Which of 10 crystals with the Heusler structure that contain silicon has a Drude plasma energy of 6.0 eV, within 0.1 eV? To find out, I calculated the Drude plasma energy with PBEsol in VASP 6.6.1 for one candidate after another. Earlier calculations give the volume per atom for all candidates. I list them below.

| candidate | volume per atom (Å³) |
|---|---|
| FeCo2Si | 10.654 |
| MnNi2Si | 11.100 |
| MnFe2Si | 10.521 |
| MnCo2Si | 10.741 |
| AlFe2Si | 10.698 |
| CrFe2Si | 10.547 |
| TiNbSi2 | 14.940 |
| Fe2ReSi | 11.651 |
| BeCo2Si | 9.339 |
| TaNbSi2 | 15.267 |

Among crystals with the Heusler structure that contain silicon, the earlier calculations mostly pair a larger volume per atom with a higher Drude plasma energy. I applied this rule only to crystals with the Heusler structure that contain silicon when choosing the next candidate. I started with MnCo2Si, whose Drude plasma energy came out as 4.7 eV. Since the result was too low, the next candidate needed a larger volume per atom. I chose Fe2ReSi, with 11.651 Å³, and got 4.2 eV. With Fe2ReSi the value moved away from the target, which the rule of thumb did not predict. The volume per atom is not the whole story, and I continued. To bring the value up, I turned to a crystal with a larger volume per atom. That was TiNbSi2, at 14.940 Å³, which gave 5.5 eV. The value lies below the target, so I went on to TaNbSi2, whose volume per atom is larger (15.267 Å³). It gave 6.1 eV. The value is close enough to 6.0 eV, so this crystal is the one I wanted, found after four runs.